The target is a change in volume per atom of 1.429 %, within 0.080 %. There are 11 cadmium-doped crystals to choose from. Candidates are calculated one by one, using PBEsol in VASP. We start from known values. Earlier calculations give the distance to the site's neighbours of all candidates, listed here.

| candidate | crystal structure | defect | mean distance to neighbours (Å) |
|---|---|---|---|
| MgZnAl4O8 | F-43m | Cd-doped, cell of 28 atoms | 2.1809 |
| HfZn2SnO6 | R3 | Cd-doped, cell of 40 atoms | 2.1567 |
| K2SnAs2S6 | P-3 | Cd-doped, cell of 33 atoms | 2.5790 |
| Ga6Sb5As | Cm | Cd-doped, cell of 36 atoms | 2.7311 |
| Al2Ga2AsP3 | Fmm2 | Cd-doped, cell of 32 atoms | 2.5220 |
| TaNbAl6 | Cmmm | Cd-doped, cell of 32 atoms | 2.8463 |
| AlCuTeS | I2_12_12_1 | Cd-doped, cell of 32 atoms | 2.6357 |
| LiAl2Rh | Heusler | Cd-doped, cell of 32 atoms | 2.6562 |
| KFeSe2 | C2/c | Cd-doped, cell of 32 atoms | 2.5993 |
| ScAl2GaN4 | Pm | Cd-doped, cell of 32 atoms | 2.2200 |
| Ag2Au7 | P-31m | Cd-doped, cell of 27 atoms | 2.8834 |

For cadmium-doped crystals, earlier results link two properties. When the distance to the site's neighbours is larger, the change in volume per atom is mostly smaller. The search follows this trend.

The first candidate is Cd-doped Ag2Au7. Its change in volume per atom comes out at 0.524 %. That is too low. So the next crystal should have a smaller distance to the site's neighbours. The choice is Cd-doped Ga6Sb5As, with a distance to the site's neighbours of 2.7311 Å. It gives 0.543 %. The value is too low. The next crystal, Cd-doped KFeSe2, has a smaller distance to the site's neighbours: 2.5993 Å. It gives 2.575 %. Use a straight line through the two latest results. It suggests a distance to the site's neighbours of about 2.6736 Å. The nearest candidate left is Cd-doped LiAl2Rh, at 2.6562 Å. It gives 1.467 %. The value lies within the tolerance. The crystal we wanted has been found.